The search concerned K (bcc): at which pressure would its volume per atom be 58.686 Å³, within 1.000 Å³? It was carried out with PBEsol in ABINIT 10.8.3. No settings other than 0, 1, 2 and 3 GPa could be used for the runs.

The value obtained in the first run, at 0 GPa, was 70.990 Å³.

Because pressure lowers the volume per atom, and the value up to this point was too high, 2 GPa was taken as the next setting. It yielded 52.373 Å³.

A linear estimate from the last two runs placed the target near 1.3 GPa. The run was made at the nearest available setting, 1 GPa, and gave 58.775 Å³.

It fell within the tolerance, so the search stopped at this point.